**Searching among sheets that contain nitrogen for a crystal with a chosen energy above the bulk**

Which of 11 sheets that contain nitrogen reaches an energy above the bulk of 0.229 J/m², within 0.010 J/m²? To answer this, the energy above the bulk is computed with LDA in SIESTA for one candidate at a time.

For each candidate, the mean nearest-neighbour distance is known from previous calculations. The values are as follows.

| candidate | form | mean nearest-neighbour distance (Å) |
|---|---|---|
| Hf2BrN2Cl | 2 layers | 2.314 |
| Ta2PdBr3N3 | single layer | 2.117 |
| NbWI2N2 | 2 layers | 2.296 |
| NbWN2Cl2 | single layer | 2.162 |
| HfBrN | 3 layers | 2.342 |
| Zr2BrN2Cl | 3 layers | 2.340 |
| ScNbBr2N2 | single layer | 2.236 |
| MoBiN3 | 2 layers | 1.970 |
| ZrIN | 2 layers | 2.393 |
| ZrBrN | single layer | 2.322 |
| HfIN | 2 layers | 2.416 |

Since, among sheets that contain nitrogen, the energy above the bulk has mostly been lower where the mean nearest-neighbour distance is larger, the workflow takes this into account when choosing the next candidate.

Starting the search, MoBiN3 is calculated first and gives 3.234 J/m². This is too high, so the next candidate should have a larger mean nearest-neighbour distance. The choice is HfIN, whose mean nearest-neighbour distance is 2.416 Å, and it gives 0.163 J/m². Following a straight line through the previous two results, the target should lie at a mean nearest-neighbour distance near 2.406 Å. Of the crystals not yet calculated, ZrIN (2.393 Å) is closest, giving 0.219 J/m². Since the result lies within the tolerance around the target of 0.229 J/m², this crystal is the one sought, and the search is complete.